The question here is at which biaxial strain in the (001) plane the volume per atom of SiGe5Sn4 (Imm2) reaches 27.72 Å³, within 0.07 Å³. Calculations with r2SCAN in the unnamed code are used to answer it. Only the settings -1.5, 0, +1.5 and +3 % were available for the runs.

With +3 % as the first setting, the result is 28.20 Å³. It is known that stretching a crystal usually gives it more volume. With the present value too high, the next run therefore uses 0 %, which yields 27.26 Å³. According to a linear estimate from the last two runs, the target lies near +1.5 %. The closest available setting, +1.5 %, gives 27.74 Å³. With this value inside the tolerance, the search is complete after three runs.